Si4GeSnN8 (Pm): choosing the biaxial strain in the (001) plane to reach a target band gap

Using PBE in VASP, we look for the biaxial strain in the (001) plane at which the band gap of Si4GeSnN8 (Pm) equals 2.35 eV to within 0.02 eV. For this question the available settings are -1.5, 0, +1.5 and +3 %. Intermediate values cannot be run.

The first run, at −1.5 %, gives 2.66 eV.

Because the first run already sat at the end of the range and came out too high, every remaining setting lies on one side of it. We therefore continued with +1.5 % and obtained 2.51 eV.

The result moved toward the target without reaching it. Going further, to +3 %, gives 2.35 eV.

With 2.35 eV at +3 %, the target is met after three runs.

The runs discussed above are listed in the table that follows, in the order they were performed.

```
strain (%)  band gap (eV)
−1.5                 2.66
1.5                  2.51
3                    2.35
```